Using PET-OMat-S in UPET 0.3.1, we search for the biaxial strain in the (0001) plane at which the in-plane stress of GaBO3 (R-3c) equals 6.924 GPa, give or take 1.000 GPa. Calculations are available only at -3, -1.5, +1.5 and +3 %, so the answer has to be one of these settings.

The first run, at +3 %, gives 12.957 GPa.

At present the result is too high. We know that more stretching needs more tensile stress, and this points towards +1.5 %. That setting gives 7.164 GPa.

We have thus reached 6.924 GPa within the tolerance, and the search finishes here.